Which crystal, of 12 crystals with the cubic perovskite structure that contain oxygen, reaches a lattice parameter a of 4.1572 Å, within 0.0100 Å? Candidates are calculated singly with revTPSS in VASP 6.6.1.

The table lists the known mean atomic mass for each candidate.

```
candidate,mean atomic mass (u)
SrSnO3,51
KTaO3,54
BaBiO3,79
BaNbO3,56
BaSnO3,61
CaHfO3,53
LaAlO3,43
ScAlO3,24
GaInO3,47
BaTiO3,47
SnPbO3,75
LaLuO3,72
```

Among crystals with the cubic perovskite structure that contain oxygen, a higher mean atomic mass has mostly gone with a larger lattice parameter a in earlier results. The choice follows this trend.

First: GaInO3. Result: 3.8074 Å. The last result is too low. A higher mean atomic mass points to LaLuO3 (72 u), which gives 4.1620 Å. A match. Search finished after two runs.